We search 9 crystals of space group I4_1/amd for one whose minimum direct gap equals 6.48 eV within 0.10 eV. Each candidate requires a calculation with vdW-DF-C09, carried out in SIESTA. The table below lists the volume per atom of every candidate, taken from earlier calculations.

```
candidate  volume per atom (Å³)
CaCu2O2                  12.762
SrCu2O2                  14.278
ZrSiO4                   10.956
TiO2                     11.356
SnO2                     14.369
BaCu2O2                  16.129
SiO2                      8.760
HfO2                     13.925
ZrO2                     14.313
```

Earlier results for crystals of space group I4_1/amd show that those with a larger volume per atom mostly have a smaller minimum direct gap. This guides the choice of the next candidate. Starting with HfO2, the minimum direct gap is found to be 4.56 eV. The value is below the target, which points to a smaller volume per atom. Accordingly, TiO2 (volume per atom 11.356 Å³) is calculated and gives 2.42 eV. For TiO2, the value moved away from the target, contrary to the rule of thumb. Evidently the volume per atom does not decide the outcome alone, and the search goes on. Since the value lies below the target, SiO2 follows, with its smaller volume per atom of 8.760 Å³. It yields 6.44 eV. Since this is within the tolerance, this crystal is the one that was looked for.